At what biaxial strain in the plane normal to [001] does the minimum direct gap of Si (P6_3/mmc) reach 1.63 eV, to within 0.04 eV? This is answered with a series of r2SCAN calculations in the unnamed plane-wave code. No intermediate settings are available, as runs are limited to -1.88, -0.77, 0 and +0.59 %.

At 0 %, the initial run yields 1.36 eV. Too low. A single run cannot indicate the direction of change, so we try +0.59 % next, which gives 1.26 eV. The last two runs, joined by a straight line, point to about −1.59 %. Running at the nearest available setting, −1.88 %, gives 1.71 eV. The target lies between the results at −1.88 % and 0 %, so the next run is at −0.77 %, between the two. It gives 1.51 eV. The search ends without a match. Settings −1.88 % and −0.77 % are adjacent and bracket 1.63 eV, yet both results fall outside the tolerance. Of the two, −1.88 % comes closest with 1.71 eV, and linear interpolation places the target at roughly −1.44 %.

All runs from this workflow are summarised in the following table, in order of execution.

\begin{tabular}{lr}
\hline
strain (\%) & minimum direct gap (eV) \\
\hline
0 & 1.36 \\
0.59 & 1.26 \\
-1.88 & 1.71 \\
-0.77 & 1.51 \\
\hline
\end{tabular}